For Y2ScInN4 (P2/m), we search for the biaxial strain in the (010) plane that gives a minimum optical phonon frequency of 111 cm⁻¹, within 1 cm⁻¹, using PBEsol as implemented in VASP 6.6.1. We compute this quantity only at -1.5, -1, -0.5 and 0 %.

The search begins at -1.5 %, which yields 115 cm⁻¹.

The search starts at one end of the range, where the value turns out too high. The remaining settings all lie on one side, and the run with -1 % returns 112 cm⁻¹.

This run satisfies the tolerance and completes the search.